Matching a required band gap within a set of crystals that contain chlorine

The aim is to find, among 13 crystals that contain chlorine, one with a band gap of 6.9 eV to within 0.2 eV. I compute the band gap for one candidate at a time using B3LYP in VASP. The geometries come from an earlier relaxation with PBEsol, not from the method used for the properties. The following table lists the mean atomic mass of all candidates, which is known beforehand.

\begin{tabular}{lrr}
\hline
candidate & structure & mean atomic mass (u) \\
\hline
CsCdCl3 & R-3m & 70.33 \\
Rb2CdCl4 & I4/mmm & 60.74 \\
Rb2ScTlCl6 & Fm-3m & 63.30 \\
RbLiBrCl & R3m & 51.94 \\
CsMgCl3 & R-3m & 52.71 \\
Cs2ScCuCl6 & P-3m1 & 58.70 \\
Cs2ScTlCl6 & Fm-3m & 72.79 \\
SrClF & P4/nmm & 47.36 \\
CsZnCl3 & R-3m & 60.93 \\
Li2BrCl & P3m1 & 32.31 \\
Cu4I3Cl & P-43m & 83.79 \\
CsRbScTlCl6 & F-43m & 68.04 \\
Cs2AgAuCl6 & I4/mmm & 78.34 \\
\hline
\end{tabular}

For crystals that contain chlorine, earlier results indicate that the band gap is mostly smaller where the mean atomic mass is higher. This guides my choice.

A first calculation for Cs2ScCuCl6 yields 3.8 eV.

The result falls short of the target. I therefore choose Li2BrCl, whose mean atomic mass is lower at 32.31 u, and obtain 6.8 eV.

The value agrees with 6.9 eV within the tolerance, so this crystal is the answer to the search.